**Finding the pressure that gives Ba2SrTi3O9 (Cmmm) a desired volume per atom**

The aim here is to find the pressure at which Ba2SrTi3O9 (Cmmm) has a volume per atom of 12.195 Å³ to within 0.060 Å³. We address this with PBE in CP2K. Runs are available at 0, 5, 10 and 20 GPa and at no other settings.

Beginning at 0 GPa, we find 12.899 Å³.
The value so far is too high. Since pressure lowers the volume per atom, the next run moved to 5 GPa, which gave 12.534 Å³.
From a straight line through the last pair of results, the target should be reached near 9.6 GPa. The nearest setting available to us is 10 GPa, and it yields 12.217 Å³.
That result lies within the tolerance, and no further runs were needed. The search took three runs in total.